# Searching crystals of three elements for a target maximum zone-centre phonon frequency without LO shift

The aim is to find, among 13 crystals of three elements, one with a maximum zone-centre phonon frequency without LO shift of 464.76 cm⁻¹ to within 20.00 cm⁻¹. I compute the maximum zone-centre phonon frequency without LO shift for one candidate at a time using MACE-MPA-0 in MACE.

I start from the mean nearest-neighbour distance values of the candidates, known from earlier calculations and collected in the following table.

| candidate | mean nearest-neighbour distance (Å) |
|---|---|
| Mg3Pd3P4 (P-43m) | 2.4820 |
| Si2PN3 (P2_1) | 1.7189 |
| Pb5Se3S2 (C2/m) | 3.0375 |
| V3PbO8 (Cmmm) | 1.9381 |
| Li2SeO4 (Cmcm) | 1.7812 |
| LaErO3 (P3m1) | 2.3152 |
| NbAl5Rh4 (P4/mmm) | 2.6117 |
| HgPb2S3 (Immm) | 2.8415 |
| ScNbB2 (Pmn2_1) | 2.1444 |
| Ba2Sn3O8 (C2/m) | 2.1699 |
| YNbSi4 (I4/mmm) | 2.6598 |
| ScB4N5 (R3m) | 1.6005 |
| Si5Ge6Sn (Cm) | 2.4264 |

Earlier results for crystals of three elements show that those with a larger mean nearest-neighbour distance mostly have a lower maximum zone-centre phonon frequency without LO shift. I use this trend to guide the choice of the next candidate. A first calculation for Si2PN3 yields 569.05 cm⁻¹. The value lies above the target, so I select V3PbO8, with a larger mean nearest-neighbour distance of 1.9381 Å. I find 714.29 cm⁻¹. V3PbO8 does not follow the rule of thumb, indicating that factors other than the mean nearest-neighbour distance also count. Since the value is too high, the next candidate should have a larger mean nearest-neighbour distance. I take LaErO3 (2.3152 Å), which yields 476.69 cm⁻¹. I therefore take this crystal as the one I was looking for, since its result meets the target within the tolerance. In total I made three runs.